Task: among 9 zinc-doped crystals that contain silicon, find one with a change in volume per atom of 3.6 %, within 0.2 %. Each candidate is calculated separately with LDA in VASP 6.6.1.

The table below lists the distance to the site's neighbours of every candidate, taken from earlier calculations.

| candidate | crystal structure | defect | mean distance to neighbours (Å) |
|---|---|---|---|
| SiO2 | P4_2/mnm | Zn-doped, cell of 24 atoms | 1.93 |
| Co2NiSi6 | P-3m1 | Zn-doped, cell of 36 atoms | 2.42 |
| PdPtSi2 | Pmn2_1 | Zn-doped, cell of 32 atoms | 2.62 |
| NiPtSi2 | Pmn2_1 | Zn-doped, cell of 32 atoms | 2.64 |
| TiMoSi2 | Pmm2 | Zn-doped, cell of 32 atoms | 2.74 |
| LiZrSiP | P4/nmm | Zn-doped, cell of 32 atoms | 2.48 |
| CoNi3Si8 | Pmmm | Zn-doped, cell of 24 atoms | 2.44 |
| Co3NiSi8 | Pmmm | Zn-doped, cell of 24 atoms | 2.42 |
| CoSi2 | fluorite | Zn-doped, cell of 24 atoms | 2.43 |

Among zinc-doped crystals that contain silicon, earlier results show that a larger distance to the site's neighbours mostly goes with a smaller change in volume per atom. We use this to choose the next candidate.

As a first candidate, Zn-doped LiZrSiP gives −0.1 %.

Since the result is too low, we pick a crystal with a smaller distance to the site's neighbours, namely Zn-doped SiO2 (1.93 Å), and get 3.7 %.

That is within the tolerance, so this crystal is the answer, found after two runs.